Among 12 crystals that contain germanium, a crystal is sought whose mean nearest-neighbour distance is 2.388 Å, to within 0.009 Å. For this purpose the mean nearest-neighbour distance is calculated candidate by candidate with PBE0 using the unnamed plane-wave code. The candidates are listed below together with their mean atomic mass, which is already known.

| candidate | structure | mean atomic mass (u) |
|---|---|---|
| ZnGeP2 | I-42d | 49.99 |
| Cu2HgGeS4 | I-42m | 66.07 |
| Zr3TiNi4Ge4 | P-43m | 70.57 |
| TiNiGe | half-Heusler | 59.73 |
| CdGeP2 | I-42d | 61.75 |
| CaGeO3 | R-3 | 32.14 |
| ZnGeSb2 | I-42d | 95.38 |
| ZrNiGe | half-Heusler | 74.18 |
| ZrTiNi2Ge2 | P-4m2 | 66.96 |
| ZnGeAs2 | I-42d | 71.96 |
| ZrTi3Ni4Ge4 | P-43m | 63.34 |
| Zn2GePbP4 | I-4 | 66.81 |

The selection makes use of the observation, from earlier results for crystals that contain germanium, that a higher mean atomic mass is mostly accompanied by a larger mean nearest-neighbour distance.

As the first candidate, Zr3TiNi4Ge4 is taken. Its mean nearest-neighbour distance comes out as 2.484 Å. A crystal with a lower mean atomic mass is needed because the last value is too high. The choice falls on CdGeP2 (mean atomic mass 61.75 u), which gives 2.392 Å. The target of 2.388 Å is met within the tolerance, and the search among the crystals ends here.